**Search over biaxial strain in the (0001) plane for a target minimum direct gap of MgZnSeS (P3m1)**

Calculations with PBE in GPAW with local orbitals were used to find the biaxial strain in the (0001) plane giving MgZnSeS (P3m1) a minimum direct gap of 1.611 eV, within 0.002 eV. The set of settings was fixed in advance at -1.5, 0, +1.5 and +3 %, so runs could be made at these values only.

The first run, at -1.5 %, gave 1.614 eV. With the first run already at the end of the available settings and its result too high, only one side was left to search. The run at +1.5 % followed and gave 1.587 eV. Since the target fell between the runs at -1.5 % and +1.5 %, 0 % was tried next and gave 1.610 eV. The value lay within the tolerance, which ended the search.

The following table lists the runs in the order they were made.

| strain (%) | minimum direct gap (eV) |
|---|---|
| -1.5 | 1.614 |
| 1.5 | 1.587 |
| 0 | 1.610 |